The task: find, among 11 crystals that contain copper, a crystal whose formation energy is −0.8432 eV/atom, within 0.0400 eV/atom. Each candidate gets its own r2SCAN calculation in GPAW 26.7.0.

Our starting point is the mean atomic mass of each candidate, listed below.

```
candidate,mean atomic mass (u)
CoCu4IrWMo (Amm2),98.14
Al3Cu2Rh (Fmm2),51.82
Cu2HgGeS4 (Ama2),66.07
AlCuRu (half-Heusler),63.87
InCu2AgAu2 (I4mm),123.95
NaCuO2 (P4/mmm),29.63
AlCuAgPt (Pmmm),98.37
AlCuAg (I4mm),66.13
VCu3Se2S2 (Cmm2),57.96
AlCuPt2F12 (P-1),44.29
Ti7CoCu8 (Pmm2),56.40
```

Earlier results on crystals that contain copper point to a trend: where the mean atomic mass is higher, the formation energy is mostly higher. This trend guides the choice.

We begin the search with VCu3Se2S2 and obtain −0.6582 eV/atom. Since the value lies above the target, we move to a lower mean atomic mass and take Al3Cu2Rh, at 51.82 u. It yields −0.3200 eV/atom. Al3Cu2Rh goes the wrong way. The rule of thumb fails here, and other factors besides the mean atomic mass matter. Since the value lies above the target, we move to a lower mean atomic mass and take NaCuO2, at 29.63 u. It yields −0.8570 eV/atom. This is the crystal we are looking for, so the search stops here.